For H9C14I (Pnma), find the pressure that gives a density of 2.317 g/cm³, within 0.020 g/cm³. Method rVV10, program VASP. Runs are possible only at 0, 1.5, 3 and 6 GPa.

At 0 GPa the result is 1.927 g/cm³. Pressure raises the density. With the value too low, this points to 1.5 GPa, which gives 2.077 g/cm³. The last two points, joined by a straight line, give about 3.9 GPa. Closest available is 3 GPa, giving 2.177 g/cm³. A straight line through the last two results points to about 5.1 GPa. 6 GPa is the nearest setting and gives 2.326 g/cm³. The target of 2.317 g/cm³ is met within tolerance, so the search stops here.

Each run made so far appears below, in the order it was made.

\begin{tabular}{lr}
\hline
pressure (GPa) & density (g/cm³) \\
\hline
0 & 1.927 \\
1.5 & 2.077 \\
3 & 2.177 \\
6 & 2.326 \\
\hline
\end{tabular}